## Finding a target effective electron mass among crystals of three elements

Among 13 crystals of three elements, one with an effective electron mass of 0.325 mₑ, within 0.040 mₑ, was sought. Each candidate was calculated in turn with LDA in Quantum ESPRESSO. Before these calculations, all structures were relaxed with PBE+D3(BJ). Earlier calculations had already given the band gap for every candidate, as shown in the following table.

```
candidate	structure	band gap (eV)
HfCdCl6	R3	3.458
Cu2ICl	P4mm	0.793
Sn3Se4S2	R3	0.439
LiAuI4	P2_1/c	0.441
HfNCl	R-3m	2.108
ScTaCl8	P2	1.973
Mg2AsI	R3m	0.634
MoSeS	P6_3mc	0.618
ScAlO3	R3m	2.648
WSeS	P6_3mc	0.746
WSeS	R3m	0.772
WMo3S8	P-6m2	0.702
W2Te3Se	P-6m2	0.403
```

For crystals of three elements, earlier results indicated that the effective electron mass is mostly larger where the band gap is larger. This was used to pick candidates.

The search started from Mg2AsI, which gave 0.137 mₑ.

Being too low, this pointed to a crystal with a larger band gap. The choice was Cu2ICl, with 0.793 eV, and it gave 0.216 mₑ.

The value fell short of the target, so the search moved to a larger band gap, taking ScTaCl8 (1.973 eV). It gave 2.538 mₑ.

The search closed without a result. From the values obtained and the rule that guided the choice of candidates, the band gap sought lay between 0.793 eV and 1.973 eV. Of the candidates still untried, none fell between these limits. Among the crystals computed, Cu2ICl was closest, at 0.216 mₑ.